For GaBAs2 (R3m), the biaxial strain in the (0001) plane giving an elastic constant C11 of 148 GPa within 1 GPa is located by calculations with PBEsol in Quantum ESPRESSO 7.5. Calculations are available only at the following settings: 0, +0.8, +1.6 and +2.4 %.

Starting at +0.8 %, the calculation returns 166 GPa.

The result exceeds the target. To establish the direction, a second run is made at 0 %. It gives 175 GPa.

Linear estimation from the last two runs places the target near +2.40 %. The closest available setting, +2.4 %, gives 148 GPa.

This is within the tolerance, and the search was stopped after three runs.